Here the question was which of 9 crystals that contain zirconium reaches a mean nearest-neighbour distance of 2.81 Å, to within 0.02 Å. The candidates were done one after another with WC in GPAW.

For each candidate, the mean atomic mass is already known, as listed below.

\begin{tabular}{lrr}
\hline
candidate & structure & mean atomic mass (u) \\
\hline
PbZrO3 & cubic perovskite & 69.28 \\
ZrTi2C3 & P-3m1 & 37.17 \\
ZrSF2 & P4/mmm & 40.32 \\
ZrCoSb & half-Heusler & 90.64 \\
ZrSiS & P4/nmm & 50.46 \\
ZrBeSi & P6\_3/mmc & 42.77 \\
ZrRu & CsCl type & 96.15 \\
ZrN & NiAs type & 52.62 \\
ZrS2 & fluorite & 51.78 \\
\hline
\end{tabular}

The choice is guided by earlier results for crystals that contain zirconium: in those, a higher mean atomic mass mostly came with a larger mean nearest-neighbour distance.

I started with ZrSiS, which gives 2.59 Å.

Since the value falls short, the next candidate is PbZrO3, whose mean atomic mass of 69.28 u is higher. The result is 2.24 Å.

The rule of thumb did not hold for PbZrO3, whose value moved away from the target. The mean atomic mass is only part of the picture, and the search goes on. Since the value falls short, the next candidate is ZrRu, whose mean atomic mass of 96.15 u is higher. The result is 2.80 Å.

That is close enough to 2.81 Å, so the search stops with this crystal.